We look among 10 crystals that contain nickel for one with a density of 5.2 g/cm³, within 0.2 g/cm³. Each candidate is calculated separately with LDA in SIESTA 5.4.2. For each candidate we already have the mean atomic mass, which is shown here.

| candidate | structure | mean atomic mass (u) |
|---|---|---|
| Co2Ni | P4/nmm | 58.9 |
| Al4NiCu | P4/mmm | 38.4 |
| NiAgPdSn | P3m1 | 97.9 |
| Ni2Pd5Si2Ge2 | P3m1 | 77.4 |
| InNiSn | P3m1 | 97.4 |
| Co3NiSi8 | Pmmm | 38.3 |
| YNiBi | half-Heusler | 118.9 |
| HfNi2 | cubic Laves | 98.6 |
| NiTe2 | CdI2 type | 104.6 |
| CoNiPtSi6 | Imm2 | 53.5 |

Among crystals that contain nickel, a higher mean atomic mass has so far mostly gone with a higher density. This guides the choice of the next candidate. The first calculation, for YNiBi, gives 9.3 g/cm³. That is too high, so the next candidate has a lower mean atomic mass: Ni2Pd5Si2Ge2, with 77.4 u. It gives 9.1 g/cm³. The value exceeds the target. Next is Co3NiSi8, with a lower mean atomic mass, namely 38.3 u. The calculation gives 5.1 g/cm³. The answer is Co3NiSi8: its result, 5.1 g/cm³, meets the target. In total, three runs were needed.